### Finding the pressure that gives AlCo (CsCl type) the wanted lattice parameter a

Problem: at which pressure does the lattice parameter a of AlCo (CsCl type) reach 2.8072 Å, to within 0.0020 Å? We answer this with r2SCAN calculations in VASP 6.6.1. Keep in mind that calculations are available only at 0, 3, 6 and 9 GPa, so the answer has to be one of these settings.

At 9 GPa, the first calculation yields 2.7826 Å.

So far the result is too low. Recall that pressure usually shortens the lattice parameters. Following that, we try 3 GPa next and obtain 2.8075 Å.

The target is met within the tolerance, and the search is complete.